### Finding the biaxial strain in the (001) plane that gives AlInSbAs (Pmm2) a chosen mean nearest-neighbour distance

At which biaxial strain in the (001) plane does the mean nearest-neighbour distance of AlInSbAs (Pmm2) come to 2.5850 Å, within 0.0009 Å? Calculations with PET-MAD-S 1.6 in UPET give the answer. Results can be looked up for the settings -1, -0.5, 0, +0.5 and +1 %, but not for any intermediate setting.

At -1 %, the first run gives 2.5762 Å. At this point the result is too low. It is known that stretching a crystal usually moves its atoms apart. The search therefore continues with -0.5 %, and the value becomes 2.5807 Å.

A linear estimate from the last two runs puts the target near -0.02 %. We use the closest available setting, 0 %, and get 2.5850 Å. This is within the tolerance, so the search stops here.